Searching crystals that contain sulfur for a set effective electron mass

Of 9 crystals that contain sulfur, we looked for one with an effective electron mass of 0.188 mₑ to within 0.009 mₑ, calculating the effective electron mass with HISS in the unnamed plane-wave code for one candidate at a time. All structures had first been relaxed with HSE06.

From earlier calculations, the candidates had the following values of band gap:

| candidate | structure | band gap (eV) |
|---|---|---|
| Cd3Hg2SeS4 | I-4m2 | 1.384 |
| GaAg2BS4 | I-4 | 3.379 |
| ZnAlPS | R3m | 3.373 |
| CdHg2Se2S | Cmc2_1 | 0.974 |
| Ag2GeTeS2 | Imm2 | 1.391 |
| BeAg2SnS4 | I-4 | 2.662 |
| SiS2 | C222_1 | 4.237 |
| AlAgHg2S4 | I-42m | 2.039 |
| Zn2Cd2SeS3 | R3m | 2.616 |

Among crystals that contain sulfur, earlier results had shown that the effective electron mass was mostly larger where the band gap was larger. We used this to pick candidates. We started with ZnAlPS, which gave 0.352 mₑ. Too high: the next choice was Zn2Cd2SeS3, whose band gap was smaller at 2.616 eV. The result was 0.182 mₑ. It met the target of 0.188 mₑ, so no further crystals were examined.